**Films with (10-10) faces and their surface energies: finding the one we needed**

The question was which of 13 films with (10-10) faces had a surface energy of 3.1 J/m², within 0.1 J/m². We calculated the surface energy one candidate at a time, with PBE in the unnamed plane-wave code. The table below gave the mean nearest-neighbour distance for every candidate, taken from earlier calculations.

```
candidate,crystal structure,film,mean nearest-neighbour distance (Å)
Co3Mo(10-10),P6_3/mmc,4.4 Å,2.4406
Ti3Ta3Cu2Ru4(10-10),P-3m1,11.4 Å,2.5881
ReB2(10-10),P6_3/mmc,5.0 Å,1.8666
LaCuO2(10-10),R-3m,6.7 Å,1.8930
AlP(10-10),wurtzite,6.7 Å,2.3152
MgIn5(10-10),P-62m,15.1 Å,3.2027
CdS(10-10),wurtzite,14.6 Å,2.5185
PdTe2(10-10),CdI2 type,7.1 Å,2.6712
Ni3W2Si(10-10),P6_3/mmc,4.1 Å,2.3609
CdPbTe2(10-10),R-3m,6.5 Å,2.9062
AlGa5N6(10-10),P31m,9.6 Å,1.9014
Cs2BrCl(10-10),R-3m,4.4 Å,3.2891
Nb2AlC(10-10),P6_3/mmc,8.1 Å,2.2972
```

Among films with (10-10) faces, earlier results showed a larger mean nearest-neighbour distance mostly going with a lower surface energy, and that guided which candidate we picked.

First up was LaCuO2(10-10). Its surface energy was 1.1 J/m².

To bring the value up, the next pick had a smaller mean nearest-neighbour distance. It was ReB2(10-10), whose mean nearest-neighbour distance was 1.8666 Å, and the result was 3.1 J/m².

So this was the crystal we had been looking for.